### Which thickness of a film with (11-20) faces yields the wanted electron affinity for CdS (wurtzite)

At what thickness of a film with (11-20) faces does CdS (wurtzite) have an electron affinity of 3.75 eV, within 0.03 eV? PBE0@PBE runs in GPAW 26.7.0 are used to find out. Geometries were taken from PBE relaxations done before these calculations. At 4.2, 6.3, 8.4 and 10.5 Å a run is possible, and at no other setting.

A first calculation at 10.5 Å returns 3.81 eV. Already at an end of the range, the first run gave a value that is too high. That leaves settings on one side only. Next is 8.4 Å, which gives 3.73 eV. This lies within the tolerance. Done in two runs.